The aim here is to find the share of Sb replaced by As at which Ga2SbP (P-4m2) has a longitudinal speed of sound of 5.128 km/s, give or take 0.030 km/s, using calculations with PET-OMAD-S in UPET. Any answer has to come from a short list, since runs are available at 0, 33.3, 66.7 and 100 % and nowhere in between.

The opening run is made at 33.3 % and returns 4.778 km/s. That is too low, and a single run does not show which way to go, so a second is made at 0 %. It gives 4.597 km/s. On a straight line through the last two points, the target falls at about 98 %. The closest setting we can use is 100 %, and it yields 5.133 km/s. That lies within the tolerance, and no further runs are needed.